## What strain along [001] under uniaxial stress gives AlGa2InP4 (P-4m2) the minimum direct gap we are after

To find the strain along [001] under uniaxial stress at which AlGa2InP4 (P-4m2) has a minimum direct gap of 2.38 eV (within 0.01 eV), I did a series of GLLB-SC runs with GPAW 26.7.0. The structures had already been relaxed with PBEsol before any of these calculations. I should mention that I'm limited to 0, +1.5, +3 and +4.5 %, and runs at any other setting aren't possible.

Starting at +3 %, I obtained 2.34 eV. This falls short of the target. With only one point it is unclear in which direction to move, so the next run was at +4.5 %, which gave 2.28 eV. A linear estimate from the last two points puts the target at roughly +2.0 %, so the next run was at +1.5 %, the closest available setting, giving 2.38 eV. That falls within the tolerance, so no further runs were needed.